### In search of the right biaxial strain in the (10-10) plane: the density of Se (P3_221)

Calculations with PBE+D3(BJ), performed in VASP, are used to locate the biaxial strain in the (10-10) plane at which Se (P3_221) has a density of 5.47 g/cm³, within 0.01 g/cm³. Calculations are available only at the following settings: -3.6, -2.4, -1.2 and 0 %.

An initial run is made at 0 %, and it gives 5.37 g/cm³. It is well established that stretching a crystal usually lowers its density. As the current result was too low, the setting −1.2 % was the sensible next choice, and it returned 5.41 g/cm³. The last step went the right way but not far enough, so the next run is at −2.4 %, further on. It gives 5.44 g/cm³. A straight line through the previous two results meets the target at approximately −3.6 %. Running at the nearest available setting, −3.6 %, gives 5.47 g/cm³. With this result inside the tolerance, the search is complete after four runs.